BP (wurtzite): setting the cohesive energy by share of P replaced by Sb

Goal: find the share of P replaced by Sb at which BP (wurtzite) has a cohesive energy of 4.8 eV/atom within 0.1 eV/atom, using PBEsol calculations in VASP. Prior to these calculations, r2SCAN was used to relax the structures. Runs are possible only at 0, 16.7, 66.7 and 100 %.

A first calculation at 100 % returns 4.5 eV/atom. Starting from an extreme setting gave a value that was too low. That leaves settings on one side only, and 16.7 % comes next, with a result of 5.5 eV/atom. By a linear estimate, the target lies at about 75 %. Running at the nearest setting, 66.7 %, yields 4.9 eV/atom. This falls within the tolerance, so the search for 4.8 eV/atom ends with three runs.